Finding the biaxial strain in the (001) plane at which the volume per atom of NiPt3Si2Ge2 (Pm) is 15.129 Å³, within 0.030 Å³, took several PET-OMat-S calculations in UPET, which I describe below. Bear in mind that the calculations can be set up at -2.4, -1.2, 0, +1.2 and +2.4 % and at no other settings.

At 0 %, the first calculation came out at 15.296 Å³. The value so far was too high, and since stretching a crystal usually gives it more volume, the next setting had to lie on the side that corrects this. I chose -1.2 %, which gave 15.129 Å³. Since this lies within the tolerance, the search was complete after two runs.